Question for this entry: which of the 10 crystals that contain phosphorus reaches a minimum optical phonon frequency of 123 cm⁻¹ (within 3 cm⁻¹)? Each candidate gets its own MACE-MPA-0 calculation in MACE 0.3.16.

Listing the bulk modulus of each candidate, taken from calculations done before:

```
candidate   structure  bulk modulus (GPa)
B5P4N             R3m              172.59
K4ZnAsP           R3m               14.74
Ga2BP3           P3m1               89.93
SrCaPI           Pmm2               29.87
Ni2AsP           C2/m              131.76
GaB6P7            R3m              130.64
Al2B2PN3           Pm              156.45
Ga4Sb2AsP          Pm               55.83
Al6InSb5P2        R3m               58.05
TaSbP4O10          Pc               44.41
```

I go by a trend among crystals that contain phosphorus: a higher bulk modulus usually comes with a higher minimum optical phonon frequency.

The first candidate is SrCaPI, and its minimum optical phonon frequency comes out as 50 cm⁻¹.

Below target. Next candidate: GaB6P7, bulk modulus 130.64 GPa, which is higher. It gives 66 cm⁻¹.

Too low. I moved to B5P4N, whose bulk modulus is higher (172.59 GPa), and got 123 cm⁻¹.

This is within tolerance, so the search ends here after three runs.